# Tuning the volume per atom of Zr3HfO8 (Pmm2) through the biaxial strain in the (010) plane

This search aims to find the biaxial strain in the (010) plane at which Zr3HfO8 (Pmm2) attains a volume per atom of 11.610 Å³, to within 0.020 Å³, using PBE calculations in VASP. Because the runs could be performed only at 0, +1, +2 and +3 %, the search for the wanted value is restricted to these settings.

Starting at 0 %, the calculation returns 11.467 Å³. The value so far was too low. Because stretching a crystal usually gives it more volume, the next run used +2 %, which gave 11.750 Å³. A linear estimate from the last two runs points to about +1.0 %, so we run at +1 %, the closest available setting, and obtain 11.610 Å³. This meets the target of 11.610 Å³ within the tolerance, and the search stops.